The aim here is to find which of 11 crystals that contain nitrogen has an effective hole mass of 0.39 mₑ within 0.01 mₑ, calculating the effective hole mass with revPBE in SIESTA for one candidate at a time. The crystal structures used here had been relaxed beforehand with PBE.

Known from earlier work, the band gap of each candidate appears in the table below.

| candidate | structure | band gap (eV) |
|---|---|---|
| YSc2In2N5 | R3m | 1.280 |
| LaSc2In2N5 | R3m | 0.914 |
| Sc2AlN3 | C2/m | 0.473 |
| YSc4GaN6 | C2 | 0.538 |
| YSc4AlInN7 | Imm2 | 0.695 |
| Sc2AlIn2N5 | R3m | 1.758 |
| Sc4AlIn2N7 | Imm2 | 1.065 |
| YSc4InN6 | C2 | 0.758 |
| AlGaInN3 | Cm | 1.301 |
| Y2ScBN4 | Cm | 1.731 |
| B6Sb5N | P31m | 0.456 |

Among crystals that contain nitrogen, a larger band gap has mostly gone along with a larger effective hole mass in earlier results, which served as a guide in this search.

Starting with YSc2In2N5, the calculation yields 0.43 mₑ. Since the result lies above the target, the next candidate has a smaller band gap. It is Sc4AlIn2N7, at 1.065 eV, and it gives 0.45 mₑ. That Sc4AlIn2N7 moves the result away from the target shows that the band gap is not the only factor at work, and the search carries on. To bring the value down, the search moves to a smaller band gap and takes LaSc2In2N5 (0.914 eV), which gives 0.61 mₑ. The result for LaSc2In2N5 moved away from the target, against the rule of thumb, so the band gap is evidently not all that counts. The search goes on. Since the result lies above the target, the next candidate has a smaller band gap. It is YSc4AlInN7, at 0.695 eV, and it gives 0.43 mₑ. A linear estimate based on the last two results suggests a band gap of about 0.646 eV. The nearest remaining candidate is YSc4GaN6, at 0.538 eV, with a result of 0.40 mₑ. This is the crystal that was sought, and the search ends here.